Which of 10 crystals of space group P-43m has a minimum direct gap of 0.78 eV, within 0.09 eV? We calculate the minimum direct gap one candidate at a time with revTPSS in VASP 6.6.1. From earlier calculations, the candidates have the following mean nearest-neighbour distances:

| candidate | mean nearest-neighbour distance (Å) |
|---|---|
| BeBi3PS4 | 2.4176 |
| Cd4Te3Se | 2.7497 |
| TiSi3Ge4 | 2.4375 |
| VCu3S4 | 2.2480 |
| TaCu3S4 | 2.3314 |
| NbCu3S4 | 2.3396 |
| Hf3GeO8 | 1.9589 |
| Ga3AlAs4 | 2.4563 |
| SiC7 | 1.6302 |
| MgHg3Te4 | 2.8250 |

Earlier results show that crystals of space group P-43m with a larger mean nearest-neighbour distance mostly have a smaller minimum direct gap. The selection follows this trend.

For Hf3GeO8, the first candidate, the minimum direct gap is 4.48 eV. Too high. A larger mean nearest-neighbour distance is needed, so MgHg3Te4 (mean nearest-neighbour distance 2.8250 Å) is calculated, giving 0.15 eV. Joining the last two results by a straight line gives a mean nearest-neighbour distance of about 2.6990 Å for the target. Cd4Te3Se, with 2.7497 Å, is nearest and gives 0.75 eV. This crystal fulfils the requirement, and the search is complete after three runs.